We seek the strain along [001] under uniaxial stress at which CdTe (zinc blende) attains a volume per atom of 34.56 Å³ to within 0.02 Å³, determining it through PBEsol calculations in Quantum ESPRESSO 7.5. Calculations are available only at -3, -1.5, 0, +1.5 and +3 %, so the answer has to be drawn from these settings.

The search begins at 0 %, where the result is 34.35 Å³. The result so far was too low, and since stretching a crystal usually gives it more volume, the next run used +1.5 %, which gave 34.45 Å³. Linear estimation from the two most recent results places the target near +3.1 %. The closest setting on offer is +3 %, where the result is 34.55 Å³. This lies within the tolerance, and the search ended there.